Among 11 crystals of three elements, one is sought whose elastic constant C12 lies within 5.0 GPa of 50.7 GPa. Each candidate is calculated in turn with MACE-MPA-0 in MACE 0.3.16. Earlier calculations give the following values of volume per atom for the candidates.

```
candidate  structure  volume per atom (Å³)
Y3AlO          Pm-3m                21.557
TiTaRu4        F-43m                15.411
FePdB2         I-4m2                 9.223
BaCaO2         P-6m2                17.822
MoSiC2        P6_3mc                11.637
Ni3AuSn2       P-3m1                15.161
Cd3Se2S        P-3m1                22.720
CdCo2O3        I-4m2                13.671
Sc3PO7           R3m                13.491
ZnSiP2         P-4m2                19.598
GaFe3Co4      P4/mmm                11.765
```

Among crystals of three elements, earlier calculations indicate that a larger volume per atom usually goes with a lower elastic constant C12, and the search is guided accordingly.

The search starts with FePdB2, which gives 161.9 GPa. Since the value lies above the target, BaCaO2 is chosen for its larger volume per atom of 17.822 Å³. Its result is 70.8 GPa. Estimate (straight line through the last two results): volume per atom about 19.719 Å³. Nearest remaining: ZnSiP2 (19.598 Å³). Result: 49.9 GPa. That identifies the crystal in question, and the search stops here.